**Locating the share of Ga replaced by Al at which GaN (wurtzite) reaches a target static permittivity**

At which share of Ga replaced by Al does the static permittivity of GaN (wurtzite) reach 8.73, within 0.09? This is answered with PBEsol calculations in the unnamed code. The available settings are limited to 0, 33.3, 66.7, 83.3 and 100 %.

The first run, at 33.3 %, gives 9.79. Since the value is too high and a single run gives no direction, the next run is at 0 %. Result: 10.46. From a straight line through the two latest results, the target is expected near 86 %. At 83.3 %, the nearest setting available, the result is 8.97. By a linear estimate the target lies at about 97 %. The next run is at the nearest available setting, 100 %: 8.72. The result lies within tolerance. Total: four runs.